### Controlling the mean nearest-neighbour distance of SiO2 (C2/c) by biaxial strain in the (010) plane

At what biaxial strain in the (010) plane does the mean nearest-neighbour distance of SiO2 (C2/c) reach 1.6427 Å within 0.0005 Å? Runs with Tersoff in LAMMPS 22 Jul 2025 settle this. Calculations are available only at -1.6, -0.8, 0, +0.8 and +1.6 %, so the answer must be chosen from these settings.

Starting at 0 % gives 1.6383 Å. The value so far is too low. Since stretching a crystal usually moves its atoms apart, the next run uses +0.8 %, which gives 1.6405 Å. A linear estimate places the target at about +1.60 %. At +1.6 %, the nearest available setting, the result is 1.6428 Å. With this result inside the tolerance, the search stops.